## Which strain along [001] under uniaxial stress gives Fe3Pt (Cu3Au type) the wanted uniaxial stress

Goal: a uniaxial stress of -0.52 GPa for Fe3Pt (Cu3Au type), within 0.10 GPa, by choice of strain along [001] under uniaxial stress. The runs are done with PBEsol in GPAW. Only the settings -2, -1, +1 and +2 % are available for runs.

Starting at +2 % gives 1.18 GPa. So far the result is too high. We know that more stretching needs more tensile stress. This points to +1 % as the next setting, which gives 0.59 GPa. Fitting a straight line to the last two results puts the target near -0.9 %. The run at -1 %, the nearest setting, gives -0.54 GPa. The run at -1 % gives -0.54 GPa and meets the target. In total the search needed three runs.